The volume per atom of Si3Ge (Pmm2) should come to 19.90 Å³, within 0.04 Å³. The pressure that achieves this is sought with PET-OMAD-S in UPET. At 0, 1, 2, 3 and 4 GPa a run is possible, and at no other setting.

The first run, at 4 GPa, gives 19.72 Å³. Current value: too low. It is known that pressure lowers the volume per atom. Accordingly, 2 GPa comes next and gives 20.14 Å³. By a linear estimate, the target lies near 3.1 GPa. The next run uses the nearest setting, 3 GPa, and returns 19.93 Å³. Here the search ends, since the result is within the tolerance.